Goal: find among 12 films that contain indium a crystal whose ionisation energy is 5.7 eV, within 0.1 eV. Each candidate was calculated separately with HSE06 in VASP 6.6.1. The crystal structures had been relaxed with PBE before these calculations. The table below lists the band gap of each candidate, taken from earlier calculations.

| candidate | crystal structure | film | band gap (eV) |
|---|---|---|---|
| ScInS3(010) | Cm | 7.6 Å | 2.530 |
| InAgSe2(110) | I-42d | 8.8 Å | 1.874 |
| InCuTe2(11-20) | P3m1 | 4.4 Å | 1.909 |
| GaInSbAs(11-20) | P3m1 | 6.6 Å | 1.312 |
| GaIn2As2P(11-20) | P3m1 | 4.2 Å | 2.315 |
| Na2InCuP2(001) | P-4m2 | 7.1 Å | 0.815 |
| GaIn2Sb3(010) | Imm2 | 6.9 Å | 0.632 |
| Ga2InSb3(010) | Imm2 | 20.2 Å | 0.841 |
| GaIn2SbP2(11-20) | P3m1 | 4.3 Å | 2.221 |
| In2BiAs(110) | – | 10 Å, As at the surface | 0.406 |
| Sc3In2N5(001) | – | 11 Å, In at the surface | 1.202 |
| InAs(110) | zinc blende | 8.7 Å | 1.397 |

Earlier results for films that contain indium showed that those with a larger band gap mostly have a higher ionisation energy. This guided the choice of candidates.

First calculated was Na2InCuP2(001), with an ionisation energy of 2.5 eV.

Too low. The next candidate, ScInS3(010), had a larger band gap of 2.530 eV and came out at 7.1 eV.

A straight line through the last two results put the target at a band gap of about 2.008 eV. The nearest remaining candidate was InCuTe2(11-20) (1.909 eV), which gave 5.5 eV.

Since the result was too low, we chose GaIn2SbP2(11-20), with a larger band gap (2.221 eV). Its result was 5.7 eV.

That matched the target of 5.7 eV, and no further crystals were checked.